At which pressure does the Grüneisen parameter of GaCuO2 (R-3m) come to 1.06, within 0.01? We answer this with PBEsol calculations in VASP 6.6.1. At present, runs can be done only at 0, 5, 10, 15 and 20 GPa.

We start at 15 GPa and obtain 0.97. This is too low, and one run does not show which way to go, so a second run follows at 20 GPa. It gives 0.93. The last two runs, joined by a straight line, point to about 3.7 GPa. The nearest setting available is 5 GPa, which gives 1.06. That lies within tolerance of the target of 1.06. The search ends after three runs.